Identifying a crystal with a specified surface energy among films with (010) faces that contain phosphorus

The aim is to find which of 10 films with (010) faces that contain phosphorus has a surface energy of 0.32 J/m², within 0.05 J/m². The surface energy is calculated for one candidate at a time with CHGNet 0.3.0 in the chgnet package.

The following table gives the mean nearest-neighbour distance of every candidate. These values come from earlier calculations.

| candidate | crystal structure | film | mean nearest-neighbour distance (Å) |
|---|---|---|---|
| Al3AsP2(010) | Imm2 | 11.7 Å | 2.3631 |
| Nb2AsP(010) | Imm2 | 3.4 Å | 2.4467 |
| AlGa4As4P(010) | Cm | 6.0 Å | 2.4073 |
| Zr2CoP(010) | P2_1/m | 3.6 Å | 2.3766 |
| GaIn3P4(010) | Cm | 6.1 Å | 2.4356 |
| NbMnP(010) | Pnma | 3.6 Å | 2.3531 |
| Al6Sb3As2P(010) | Cm | 6.2 Å | 2.4502 |
| Ta2AsP(010) | Imm2 | 3.4 Å | 2.4472 |
| AlIn2SbP2(010) | Imm2 | 8.6 Å | 2.4960 |
| Ba3P4(010) | Fdd2 | 9.2 Å | 2.6069 |

Earlier results for films with (010) faces that contain phosphorus show that those with a larger mean nearest-neighbour distance mostly have a lower surface energy. This was used to guide the choice.

Starting with Nb2AsP(010), the calculated surface energy is 1.40 J/m².

The result is too high, so a crystal with a larger mean nearest-neighbour distance is chosen next: Ba3P4(010), with 2.6069 Å. It gives 0.15 J/m².

Since the value is too low, the next candidate should have a smaller mean nearest-neighbour distance. AlIn2SbP2(010) (2.4960 Å) is chosen and gives 0.22 J/m².

The value is below the target, and Al6Sb3As2P(010), with a smaller mean nearest-neighbour distance of 2.4502 Å, is tried next. It gives 0.37 J/m².

This crystal is therefore the one that was looked for.